There are 13 crystals that contain silicon to choose from. The target is a density of states near the Fermi level of 0.384 states/eV per atom, with a tolerance of 0.020 states/eV per atom. The candidates are calculated one after another with revPBE in GPAW. The crystal structures had been relaxed with LDA before these calculations. For all candidates, the mean atomic mass is already available. The following table lists it.

```
candidate  structure  mean atomic mass (u)
CoNiPtSi6       Imm2                    53
Si2Ge3C         Imm2                    48
Pd2Si       P6_3/mmc                    80
Hf2Si         I4/mcm                   128
CoNiRuSi6       Imm2                    43
CoNiIrSi6       Imm2                    53
TaVSi2          Pmmm                    72
Tl2PdSi2       P-3m1                   114
Si3GeSnC3       P3m1                    39
CoNiSi4         R-3m                    38
Ni2Si       P6_3/mmc                    48
CoNiOsSi6       Imm2                    53
Al2PdSi2       P-3m1                    43
```

Among crystals that contain silicon, a higher mean atomic mass mostly goes with a higher density of states near the Fermi level. This is known from earlier results. It helps us choose the next candidate.

1. The first candidate is Si2Ge3C. Its density of states near the Fermi level comes out as 0.057 states/eV per atom.
2. Since the value is too low, the search moves to a higher mean atomic mass. The next candidate is Tl2PdSi2, with 114 u. It gives 0.340 states/eV per atom.
3. A straight line through the last two results puts the target at a mean atomic mass of about 124 u. Of the remaining candidates, Hf2Si comes nearest, with 128 u. It gives 0.397 states/eV per atom.

The target of 0.384 states/eV per atom is met within the tolerance. The search over crystals took three runs.